Here 11 crystals of three elements are searched for a density of 16.054 g/cm³, within 0.300 g/cm³, with one candidate at a time calculated by PBEsol in VASP 6.6.1.

The following table gives the known mean atomic mass of each candidate.

| candidate | structure | mean atomic mass (u) |
|---|---|---|
| PtIrSi2 | P2_1/m | 110.87 |
| ZnPtF6 | R-3m | 46.81 |
| Hf2SiC | Imm2 | 99.27 |
| Ag2PbS2 | P-3m1 | 97.41 |
| Lu2YB6 | R-3m | 55.97 |
| Ge2CO6 | C2 | 28.14 |
| NbAlCo | Amm2 | 59.61 |
| Mn3ZnGe2 | P6/mmm | 62.58 |
| Si4Ge3Sn | P3m1 | 56.12 |
| ScIn3O6 | R3 | 48.54 |
| In3Au12Sb | Fmm2 | 176.87 |

Since earlier results for crystals of three elements show a higher mean atomic mass mostly going with a higher density, the candidates are chosen accordingly.

The search starts with Mn3ZnGe2, which gives 7.202 g/cm³. That is too low, so a crystal with a higher mean atomic mass comes next: PtIrSi2, whose mean atomic mass is 110.87 u. It gives 12.687 g/cm³. The value falls short, so the choice falls on a higher mean atomic mass: In3Au12Sb (176.87 u) yields 16.179 g/cm³. Since this is within the tolerance of the target value, this crystal is the one that was looked for, found after three runs.